I looked for the strain along [001] under uniaxial stress that brings the mean nearest-neighbour distance of BaSrTi2O6 (Fm-3m) to 2.1520 Å, within 0.0010 Å, using PBE in VASP 6.6.1 and trying one setting after another. Bear in mind that the calculations can be set up at -3, -2, -1 and 0 % and at no other settings.

The first run, at 0 %, gave 2.1599 Å.

The value so far was too high, and since stretching a crystal usually moves its atoms apart, the next setting had to lie on the side that corrects this. I chose -1 %, which gave 2.1519 Å. Since this lies within the tolerance, the search was complete after two runs.